## Finding the share of Hf replaced by Ti that gives HfSe2 (Pca2_1) a chosen volume per atom

We want to find the share of Hf replaced by Ti at which the volume per atom of HfSe2 (Pca2_1) comes to 19.815 Å³, to within 0.100 Å³, and use SevenNet-l3i5+D3(BJ) calculations in SevenNet for this purpose. We cannot choose the setting freely, because runs are possible only at 0, 25, 50, 75 and 100 %.

At 50 %, the starting point, the result is 21.018 Å³. This value lies above the target. One run alone does not tell us in which direction to go, so we try 100 % next and obtain 19.863 Å³. This is within the tolerance of the target, so the search ends here.